Calculations with PBE+D3(BJ), run in GPAW, are used to find the number of layers that brings the band gap of SnSe2 (CdI2 type) to 0.52 eV, allowing 0.01 eV either way. The choice is limited, as the calculations can be carried out only at 1, 2, 3 and 5 layers.

We begin at 2 layers, which yields 0.67 eV.

The result lies above the target. To learn which way to move, we need a second point, so the next run is at 5 layers. It comes out at 0.53 eV.

The result is within the tolerance, so the search finishes after two runs.